## Shear modulus screening of crystals of three elements against a target value

Using UPET 0.3.1 with PET-MAD-S 1.6, the shear modulus is calculated for candidates from 15 crystals of three elements, one at a time, until one reaches 25.54 GPa within 5.00 GPa.

The candidates and their mean nearest-neighbour distance, as obtained in earlier calculations, are tabulated below.

```
candidate	structure	mean nearest-neighbour distance (Å)
W3S7O2	Cmmm	2.194
Zr2TiIn	P4/mmm	3.070
GaBP2	P3m1	2.079
Ti3AlGe2	P6_3/mmc	2.576
Y3PbC	Pm-3m	2.660
Sc2InN3	I4/mmm	2.228
ZrMoC2	P4/mmm	2.247
SrHgBr3	R3c	3.026
ZrVSi2	P2_1/m	2.498
WSiGe	Cmcm	2.625
ScTaC2	P6_3/mmc	2.250
Hf6CN5	P-3m1	2.263
GePbC2	P3m1	2.076
Pb5SeS4	C2/m	2.992
LiCuAu	Imma	2.640
```

Among crystals of three elements, a larger mean nearest-neighbour distance has mostly gone with a lower shear modulus in earlier results. This trend is used to choose which candidate to try. Starting with Y3PbC gives a shear modulus of 58.17 GPa. With the value above the target, a candidate with a larger mean nearest-neighbour distance is needed, and Pb5SeS4 (2.992 Å) gives 26.23 GPa. This is the crystal that was sought, and the search ends here.